The task is to find a crystal with an ionisation energy of 6.25 eV, within 0.09 eV, among 9 films with (100) faces. The ionisation energy of each candidate is computed separately with PBE in GPAW 26.7.0.

The mean nearest-neighbour distance of each candidate is known from earlier calculations and is listed below.

\begin{tabular}{lrrr}
\hline
candidate & crystal structure & film & mean nearest-neighbour distance (Å) \\
\hline
ZnCd2Se3(100) & I-4m2 & 6.4 Å & 2.547 \\
CsRbGa2S4(100) & C2 & 17.7 Å & 2.596 \\
AlGa2As3(100) & I-4m2 & 10.2 Å & 2.476 \\
In2SeS2(100) & C2 & 19.8 Å & 2.579 \\
ZrHfO4(100) & Cmmm & 13.8 Å & 2.030 \\
AlGa2Sb3(100) & I-4m2 & 8.8 Å & 2.678 \\
Al2GaP3(100) & I-4m2 & 5.8 Å & 2.364 \\
TeO3(100) & Pnma & 7.9 Å & 1.886 \\
Cd2SnF6(100) & I4/mmm & 7.9 Å & 2.283 \\
\hline
\end{tabular}

For films with (100) faces, earlier results indicate that the ionisation energy is mostly lower where the mean nearest-neighbour distance is larger. The choice of candidates follows this trend.

Start with CsRbGa2S4(100). The result is 5.05 eV.

The result falls short of the target. We therefore choose Cd2SnF6(100), whose mean nearest-neighbour distance is smaller (2.283 Å), and obtain 5.62 eV.

From the last two results, a linear estimate gives a mean nearest-neighbour distance of roughly 1.937 Å. Among the candidates left, TeO3(100) is nearest with 1.886 Å. The result is 8.89 eV.

This result is too high. A crystal with a larger mean nearest-neighbour distance is tried next. That is ZrHfO4(100), with a mean nearest-neighbour distance of 2.030 Å. It gives 7.35 eV.

The search for a crystal with 6.25 eV ends without a match. The rule and the results so far place the required mean nearest-neighbour distance between 2.030 Å and 2.283 Å. No untried candidate has mean nearest-neighbour distance in this range. The closest of the computed values was that of Cd2SnF6(100), namely 5.62 eV.